For K2AgWBr6 (Fm-3m), we look for the pressure that brings the density to 5.250 g/cm³, within 0.020 g/cm³. The runs are done with vdW-DF-C09 in SIESTA. Runs can only be done at 0, 1, 2 and 4 GPa. Nothing in between is available.

A first run at 0 GPa gives a value of 4.845 g/cm³.
We know that pressure raises the density. With the value so far too low, the next setting to try is 2 GPa. It gives 5.071 g/cm³.
Joining the last two results by a straight line gives about 3.6 GPa for the target. At 4 GPa, the nearest setting, the result is 5.260 g/cm³.
This lies within the tolerance, and the search ends.